The target is a density of 6.10 g/cm³ for Sn3As4 (P-43m), with a tolerance of 0.02 g/cm³, and the setting to be varied is the pressure. The calculations are done with PBEsol in VASP. For this question, the available settings are 0, 1, 2 and 3 GPa. Runs at any setting in between cannot be made.

The search begins at 0 GPa, where the result is 5.73 g/cm³.

Pressure raises the density, as is known from physics. With the current value too low, this fixes the side on which the next setting lies, and 2 GPa was therefore run. Its result was 5.99 g/cm³.

Drawing a straight line through the last two runs places the target near 2.8 GPa. The closest setting that can be used is 3 GPa, and there the result is 6.10 g/cm³.

The value now agrees with the target of 6.10 g/cm³ within the tolerance, and the search is complete after three runs.